Matching a desired band gap within a set of crystals that contain chlorine

The task is to pick, from 11 crystals that contain chlorine, a crystal with a band gap of 6.47 eV within 0.04 eV. We calculate the band gap with HSE06 in VASP 6.6.1, one candidate at a time. The candidates and their known mean atomic mass are these:

| candidate | structure | mean atomic mass (u) |
|---|---|---|
| NaCl | I4/mmm | 29.2 |
| CsCl | zinc blende | 84.2 |
| KCl | CsCl type | 37.3 |
| SrCl2 | fluorite | 52.8 |
| RbCl | zinc blende | 60.5 |
| Li2ClF | P4/mmm | 17.1 |
| RbCl | rock salt | 60.5 |
| KCl | P6_3/mmc | 37.3 |
| KCl | zinc blende | 37.3 |
| AgCl | CsCl type | 71.7 |
| CsCl | R3m | 84.2 |

Earlier results for crystals that contain chlorine show that those with a higher mean atomic mass mostly have a smaller band gap. This guides the choice of the next candidate. For CsCl (R3m), the first candidate, the result is 6.32 eV. Since the result is too low, we move to AgCl, whose mean atomic mass of 71.7 u is lower. Its result is 1.99 eV. With AgCl the result moved away from the target, so the mean atomic mass does not account for everything. Being below the target, this points to a lower mean atomic mass, so we try Li2ClF at 17.1 u. It yields 8.06 eV. Following a straight line through the previous two results leads to a mean atomic mass of about 31.4 u, so the next candidate is NaCl, at 29.2 u. It gives 6.47 eV. This is the crystal we wanted, and the search ended after four runs.